Calculations with PBEsol in the unnamed code were made to find at which pressure the lattice parameter c of CrReS6 (P4/m) would come to 4.47 Å, with a tolerance of 0.01 Å. Calculations could be performed at 0, 5, 10 and 20 GPa, and at these settings alone.

Starting at 20 GPa, the calculation gave 4.29 Å. Because pressure usually shortens the lattice parameters, and the value up to this point was too low, 10 GPa was taken as the next setting. It yielded 4.37 Å. The last two runs, joined by a straight line, pointed to about -2.5 GPa. The next run was therefore made at 0 GPa, the nearest setting available, and gave 4.47 Å. With this value inside the tolerance, the search was complete after three runs.